## The biaxial strain in the (10-10) plane at which Ga2O3 (R-3c) attains a chosen density

The aim here is to find the biaxial strain in the (10-10) plane at which Ga2O3 (R-3c) has a density of 6.568 g/cm³ to within 0.010 g/cm³. We address this with PBEsol in VASP 6.6.1. Runs are available at -3.6, -2.4, -1.2 and 0 % and at no other settings.

At 0 %, the starting point, the result is 6.395 g/cm³.

The value so far is too low. Since stretching a crystal usually lowers its density, the next run moved to -1.2 %, which gave 6.485 g/cm³.

The linear estimate based on the last two runs is about -2.3 %. Running at -2.4 %, the nearest setting on offer, gives 6.574 g/cm³.

The result falls within the tolerance, so this setting is the one we keep.

For reference, every run discussed so far is collected below in the order it was made.

```json
[
  {"strain (%)": 0, "density (g/cm³)": 6.395},
  {"strain (%)": -1.2, "density (g/cm³)": 6.485},
  {"strain (%)": -2.4, "density (g/cm³)": 6.574}
]
```